Density of TlPbI2Br (P4/mmm) as a function of pressure

At which pressure does the density of TlPbI2Br (P4/mmm) reach 6.3 g/cm³, within 0.1 g/cm³? Calculations with PBEsol in Quantum ESPRESSO answer this question. For this search, the permitted settings are 0, 1.5, 3 and 6 GPa and no others.

With the first setting, 0 GPa, the value is 5.6 g/cm³. So far the value is too low. Since pressure raises the density, the next setting lies on the side that corrects this, and 1.5 GPa gives 5.9 g/cm³.

A straight line through the last two runs reaches the target at about 3.5 GPa. The nearest available setting is 3 GPa, which gives 6.3 g/cm³. The target of 6.3 g/cm³ is met within the tolerance, and no further runs are needed.